**Matching a target volume per atom within crystals of three elements**

Among 14 crystals of three elements, we look for a volume per atom of 22.8 Å³, within 0.5 Å³, and run PBE+U in VASP 6.6.1 on one candidate at a time. The following table lists the mean atomic mass, known beforehand for every candidate.

| candidate | mean atomic mass (u) |
|---|---|
| SrV2O4 (Cmc2_1) | 36 |
| SrFeF4 (Cmc2_1) | 37 |
| RbNiF4 (Pmmn) | 37 |
| GdIr4Ge2 (P4_2/mnm) | 153 |
| BaMn3O7 (Pmmn) | 38 |
| Gd14Sn3As12 (R3) | 119 |
| Fe7PbO12 (C2/m) | 40 |
| Eu5Ir3Pb2 (I2_13) | 175 |
| Cs2Ni4O7 (P-31m) | 47 |
| Gd3Fe11B4 (P6/mmm) | 63 |
| Gd2Mo3Si4 (P2_1/c) | 79 |
| Rb3Fe2F7 (I4/mmm) | 42 |
| V3AsO7 (R3m) | 31 |
| Gd5Al2Ru3 (I2_13) | 114 |

The search draws on earlier results for crystals of three elements, in which the volume per atom is mostly larger where the mean atomic mass is higher.

The search starts with Gd14Sn3As12 and yields 25.4 Å³.

Too high. The next candidate, Gd2Mo3Si4, has a lower mean atomic mass (79 u) and yields 17.2 Å³.

From a linear estimate, the target lies at a mean atomic mass of about 106 u. Among the candidates left, Gd5Al2Ru3 is closest with 114 u, giving 23.0 Å³.

With this result the search finds its crystal and stops after three runs.